Selection of a crystal with a target band gap from crystals that contain zinc

Among 8 crystals that contain zinc, a crystal is sought whose band gap equals 2.744 eV to within 0.070 eV. Candidates are calculated one after the other with r2SCAN+D4 in the unnamed code. The crystal structures used here had previously been relaxed with PBE. The mean atomic mass of each candidate is already known and is listed below.

\begin{tabular}{lrr}
\hline
candidate & structure & mean atomic mass (u) \\
\hline
MgZnCd2Te4 & Amm2 & 103.11 \\
Zn3CdSe2S2 & P3m1 & 66.33 \\
Zn2CdO3 & Cmc2\_1 & 48.53 \\
Mg3ZnO4 & R-3m & 25.29 \\
Mg2ZnCdSe4 & Cm & 67.79 \\
Mg2ZnCd4HgTe8 & Imm2 & 111.56 \\
Mg2ZnCdTe4 & Cm & 92.10 \\
Mg2ZnCdS4 & Cm & 44.33 \\
\hline
\end{tabular}

Within crystals that contain zinc, earlier results show a smaller band gap mostly accompanying a higher mean atomic mass, which guides the selection. The first candidate is MgZnCd2Te4, whose band gap comes out as 1.408 eV. The result lies below the target. Moving to a lower mean atomic mass, the next candidate is Zn3CdSe2S2, at 66.33 u, and it gives 1.217 eV. For Zn3CdSe2S2, the result deviates further from the target, which the rule of thumb does not predict. Factors other than the mean atomic mass evidently contribute, and the search continues. With the value too low, Mg3ZnO4 is chosen next for its lower mean atomic mass of 25.29 u. Its result is 3.846 eV. A straight line through the last two results puts the target at a mean atomic mass of about 42.49 u. Of the remaining candidates, Mg2ZnCdS4 comes nearest (44.33 u), and it gives 2.775 eV. The result matches the target of 2.744 eV, so this is the crystal that was looked for.